We want to find the share of Zr replaced by Ti at which Zr4HfN5 (Immm) has a volume per atom of 11.53 Å³, give or take 0.10 Å³. The runs use PET-MAD-S 1.6 in UPET 0.3.1. Only the following settings are available for runs: 0, 25, 50, 75 and 100 %.

We start at 0 % and get 12.06 Å³.

With the first run at the end of the range already too high, every remaining candidate lies on one side. The workflow picks 50 % and obtains 11.10 Å³.

From the last two runs, a linear estimate lands at about 28 %. The closest setting we have is 25 %. There the value is 11.58 Å³.

The result falls within the tolerance, which completes the search.